The task is to find the share of P replaced by Sb at which the lattice parameter a of InP (zinc blende) reaches 6.436 Å, within 0.030 Å. Calculations with PBEsol in GPAW answer it. Only 0, 25, 50, 75 and 100 % can be used. Other settings are not available for runs.

The opening run uses 0 %. It yields 5.869 Å. Run one sat at the edge of the available settings. It came out too low. The remaining candidates all lie on one side. Next is 25 %. Its value is 6.027 Å. A straight line through the last two runs reaches the target at about 90 %. The nearest available setting is 100 %. It gives 6.496 Å. Between 25 % and 100 %, the value passes the target. The run at 75 % splits that range. It yields 6.338 Å. The target, 6.436 Å, sits between two neighbouring settings. These are 75 % and 100 %. Each result is outside the tolerance. 100 % gives the nearer value, 6.496 Å. Interpolating between them gives roughly 91 %.